### Screening crystals that contain platinum by maximum atomic spin moment

To find which of 8 crystals that contain platinum comes within 0.09 μB of a maximum atomic spin moment of 2.93 μB, I ran revPBE in SIESTA 5.4.2 for one candidate at a time. Structure relaxation was done earlier, with PBEsol. For each candidate, the density of states near the Fermi level is known from previous calculations:

```
candidate,structure,DOS within 0.2 eV of the Fermi level (states/eV per atom)
CoCuPt2,Pmmm,0.87
Fe2Co2NiPt,Amm2,0.82
NiPt,P4/mmm,1.39
MnCoPt2B2,Cm,0.70
CoPtW6,Pm-3,1.03
NiPt,R-3m,1.41
Co3Ni3Pt,R3m,1.23
CoCuPt2,P2/m,1.17
```

The choice of candidates rests on earlier results for crystals that contain platinum: those with a higher density of states near the Fermi level mostly have a smaller maximum atomic spin moment.

Co3Ni3Pt comes first. The calculation gives 1.71 μB. The value is too low, so a lower density of states near the Fermi level is needed. CoCuPt2 (Pmmm), at 0.87 states/eV per atom, gives 1.98 μB. Since the value is too low, the next choice is MnCoPt2B2, whose density of states near the Fermi level is lower at 0.70 states/eV per atom. The result is 3.07 μB. Above the target. Fe2Co2NiPt has a higher density of states near the Fermi level, 0.82 states/eV per atom, and gives 2.82 μB. No crystal was found. Given the results so far and the rule that set the order of the search, the window for the density of states near the Fermi level is 0.70 states/eV per atom to 0.82 states/eV per atom. None of the remaining candidates lies in that window. The closest result: Fe2Co2NiPt, with 2.82 μB.